Search among crystals of space group Pna2_1 for a target formation energy

Aim of this series: pick out, from 11 crystals of space group Pna2_1, a crystal with a formation energy of -1.051 eV/atom within 0.050 eV/atom, calculating one candidate at a time with PBEsol in SIESTA. Known beforehand, the mean atomic mass of each candidate is listed below.

```
candidate  mean atomic mass (u)
SiO2                         20
ScGaN2                       36
MgSiP2                       29
Zn2NCl                       45
MgGeP2                       40
ZnSiN2                       30
ScInN2                       47
MgSiAs2                      51
MgSiSb2                      74
MgGeN2                       31
MgGeSb2                      85
```

Guide for the choice: in earlier results for crystals of space group Pna2_1, those with a higher mean atomic mass mostly also had a higher formation energy.

First candidate: MgGeN2. Its formation energy came out as -0.793 eV/atom. Since the value was too high, the next candidate needed a lower mean atomic mass. SiO2, at 20 u, was run and gave -2.703 eV/atom. A linear estimate gave a mean atomic mass of about 30 u for the target. Among the remaining crystals, ZnSiN2 (30 u) came nearest. It gave -1.083 eV/atom. The value fell within the tolerance, so the search ended with this crystal.